Aim: among 8 point defects in crystals that contain tin, find one with a change in volume per atom of −1.5 %, within 0.1 %. Candidates are calculated one by one with r2SCAN+D3(BJ) in VASP 6.6.1.

Each candidate's distance to the site's neighbours, taken from earlier calculations:

```
candidate,crystal structure,defect,mean distance to neighbours (Å)
HfSnSeS3,P3m1,"Cl-doped, cell of 24 atoms",2.655
ZrSnTe4,P-3m1,"Bi-doped, cell of 24 atoms",3.051
SnSeS,P6_3mc,12.5% Cl,2.762
TiSnSeS3,P3m1,"Sb-doped, cell of 24 atoms",2.877
WSnSeS3,P3m1,"Br-doped, cell of 24 atoms",2.638
TaSnSe2S2,Pm,"Sb-doped, cell of 24 atoms",2.926
SnC,rock salt,"Ga-doped, cell of 32 atoms",2.334
MoSnS4,P-6m2,"Sb-doped, cell of 24 atoms",2.584
```

Earlier results for point defects in crystals that contain tin show that a larger distance to the site's neighbours mostly goes with a larger change in volume per atom, which guides the choice.

The search starts with SnSeS with 12.5% Cl, which gives −0.1 %. This is too high. The next candidate should have a smaller distance to the site's neighbours. Sb-doped MoSnS4, at 2.584 Å, gives 0.3 %. Against the rule of thumb, Sb-doped MoSnS4 lands further from the target. The distance to the site's neighbours alone does not decide the result, and the search continues. To come down, the next choice is Ga-doped SnC, whose distance to the site's neighbours of 2.334 Å is smaller. It gives −1.5 %. This is the crystal that was wanted, and the search ends.